Objective: a mean nearest-neighbour distance of 2.1367 Å ± 0.0010 Å for Sr3HfTi2O9 (P4/mmm), reached by adjusting the biaxial strain in the (100) plane. Method: r2SCAN, run in VASP 6.6.1. Runs can only be made at the following settings: -1, -0.5, 0, +0.5 and +1 %.

At 0 %, the first calculation yields 2.1281 Å. The result so far is too low, and stretching a crystal usually moves its atoms apart. On that basis the search continues with +0.5 %, which returns 2.1322 Å. A straight line through the two latest points meets the target near +1.05 %, so +1 % is chosen. Result: 2.1363 Å. That meets the target of 2.1367 Å within the set tolerance, so no further runs are needed.